This entry documents a search among 11 crystals of space group P-6m2 for a maximum zone-centre phonon frequency without LO shift of 223.6 cm⁻¹ (tolerance 20.0 cm⁻¹), evaluating candidates individually with PET-OMat-S in UPET. Each candidate's bulk modulus has already been calculated. The values are given in the table below.

```
candidate    bulk modulus (GPa)
MgMn6Ga3As3                 120
Na6GeTe                      16
CaLiAs                       42
TiTa2Nb2N5                  310
SrCdGe                       39
ZrCo6NiGe5                  171
HfW5N6                      351
Co2NiSiGe                   182
Nb5VN6                      317
Al2AgSn2Sb                   53
V3Pt2Re3                    246
```

In earlier results for crystals of space group P-6m2, the maximum zone-centre phonon frequency without LO shift was mostly higher when the bulk modulus was higher. This tendency is used to select among the candidates.

1. For ZrCo6NiGe5, the first crystal calculated, the maximum zone-centre phonon frequency without LO shift is 351.2 cm⁻¹.
2. As the result exceeds the target, the next candidate should have a lower bulk modulus. Al2AgSn2Sb, with 53 GPa, yields 216.2 cm⁻¹.

As the result falls within the tolerance, this crystal is the one the search was for.